Search among crystals of space group I4/m for a target density

It is to be determined which of 11 crystals of space group I4/m reaches a density of 19.466 g/cm³, with a tolerance of 0.200 g/cm³. The calculations are run one candidate at a time in VASP 6.6.1, with PBEsol. The mean atomic mass is already known for each candidate and is listed below.

```
candidate  mean atomic mass (u)
Ti4CrN5                      31
Ca2HfSnO6                    47
CuWPb2O6                     76
PbTiO3                       61
In2Te5                      124
Sr2CoReO6                    52
Mg5TeSe4                     57
NbRuPb2O6                    70
Pt4Mo                       175
CoNi4                        59
SnPbO3                       75
```

The candidates were chosen with the help of a trend seen in earlier results for crystals of space group I4/m: where the mean atomic mass is higher, the density is mostly higher as well. The search is started with NbRuPb2O6. Its density is found to be 9.317 g/cm³. The value lies below the target, and a candidate with a higher mean atomic mass is taken: Pt4Mo (175 u), which gives 19.489 g/cm³. This crystal is therefore the one that was sought, and the search ends after two runs.